Here is the search for a change in volume per atom of 0.49 %, within 0.06 %, among 10 bismuth-doped crystals that contain selenium. Each candidate was calculated in turn with r2SCAN+rVV10 in the unnamed code.

From calculations done before, the distance to the site's neighbours of each candidate is as follows:

```
candidate   crystal structure                      defect  mean distance to neighbours (Å)
MgPbTeSe                  R3m  Bi-doped, cell of 28 atoms                             3.12
HgSe              zinc blende  Bi-doped, cell of 32 atoms                             2.78
Ge4TeSe2S                  Pm  Bi-doped, cell of 32 atoms                             2.80
SnSb4Se7                P-3m1  Bi-doped, cell of 48 atoms                             2.95
WMo2Te4Se2              P-6m2  Bi-doped, cell of 36 atoms                             2.86
Zn3Al2Se6                  R3  Bi-doped, cell of 44 atoms                             2.65
Mo2TeSeS2                P3m1  Bi-doped, cell of 36 atoms                             2.85
Ge4TeSeS2                  Pm  Bi-doped, cell of 32 atoms                             2.79
Pb7Se2S5                  P-1  Bi-doped, cell of 28 atoms                             2.90
Sb2TeSe2                  R3m  Bi-doped, cell of 35 atoms                             2.96
```

Earlier results for bismuth-doped crystals that contain selenium show that those with a larger distance to the site's neighbours mostly have a smaller change in volume per atom, so I used that to guide the choice. Starting with Bi-doped HgSe, I got a change in volume per atom of 1.48 %. Since the result was too high, I moved to a crystal with a larger distance to the site's neighbours, Bi-doped Sb2TeSe2 (2.96 Å), and got 0.57 %. With the result too high, Bi-doped MgPbTeSe came next because of its larger distance to the site's neighbours (3.12 Å). It gave 0.00 %. Unfortunately, the search ended without finding it. What the results and the search rule point to is a distance to the site's neighbours between 2.96 Å and 3.12 Å, and there is no untested candidate left in that range. The closest value was that of Bi-doped Sb2TeSe2, at 0.57 %.